I want to find the biaxial strain in the (001) plane at which MgTi11Si8 (P4/m) has a volume per atom of 15.43 Å³, within 0.03 Å³. For this I use PET-MAD-S 1.6 in UPET. My calculations are limited to the following settings: -1.6, -0.8, 0, +0.8 and +1.6 %.

I begin at −0.8 %, which gives 15.22 Å³. I have a value that is too low. Because stretching a crystal usually gives it more volume, the next setting to try is 0 %, and it yields 15.37 Å³. Right direction, too small a step. Moving on to +1.6 %, I find 15.66 Å³. Since the results at 0 % and +1.6 % bracket the target, the next run is at +0.8 %, between them. This gives 15.52 Å³. The search stops here without success. The results for 0 % and +0.8 % enclose 15.43 Å³, but both fall outside the tolerance. Of the two, 0 % comes closest with 15.37 Å³. A linear estimate between them gives about +0.32 %.